Finding the strain along [001] under uniaxial stress that gives SrTiO3 (cubic perovskite) the wanted volume per atom

This entry searches for the strain along [001] under uniaxial stress at which the volume per atom of SrTiO3 (cubic perovskite) is 12.454 Å³, allowing 0.010 Å³. PET-OMat-S calculations in UPET 0.3.1 supply the values. The setup allows runs at 0, +1, +2 and +3 %, with no settings in between or beyond these.

At 0 % the result is 12.258 Å³. The value so far is too low. Since stretching a crystal usually gives it more volume, the next run moves to +2 %, which gives 12.387 Å³.

A straight line through the last two runs reaches the target at about +3.0 %. The nearest available setting is +3 %, which gives 12.453 Å³. With this result inside the tolerance, the search is complete after three runs.